# Tuning the density of CaMgF4 (P4/mmm) by biaxial strain in the (100) plane

At which biaxial strain in the (100) plane does the density of CaMgF4 (P4/mmm) come to 3.259 g/cm³, within 0.007 g/cm³? Calculations with PET-OMat-S in UPET answer this. Runs are available only at the following settings: -2, -1, 0, +1 and +2 %.

The search starts at 0 %, which gives 3.189 g/cm³. The value so far is too low. Since stretching a crystal usually lowers its density, the next setting to try is -2 %, and it gives 3.256 g/cm³. This is close enough to 3.259 g/cm³, so no further runs are needed.